This entry records a search for the biaxial strain in the (001) plane that brings the volume per atom of SiO2 (rutile) to 8.063 Å³, with a tolerance of 0.020 Å³. Each run uses revPBE+D3(BJ) in CP2K. Results can only be obtained for -2, -1, 0, +1 and +2 %.

A first run at -1 % yields 7.701 Å³. At this stage the result is too low. It is known that stretching a crystal usually gives it more volume, so the search moved to +1 %, which gave 7.936 Å³. On a linear estimate from the two latest runs, the target lies near +2.1 %. The nearest setting is +2 %, giving 8.058 Å³. This meets the target within the tolerance, so the search is complete after three runs.